The biaxial strain in its plane is sought at which the maximum zone-centre phonon frequency without LO shift of PbI2 (single layer) comes to 112.17 cm⁻¹, to within 0.40 cm⁻¹. Runs use PBE with GPAW 26.7.0. The answer is limited to the computed settings, which are -1, 0, +1 and +2 %.

At 0 %, the starting point, the result is 115.12 cm⁻¹.
This is too high, and one run does not show which way to go, so a second run is made at +1 %. It gives 112.24 cm⁻¹.
This is within the tolerance of the target, and the search ends after two runs.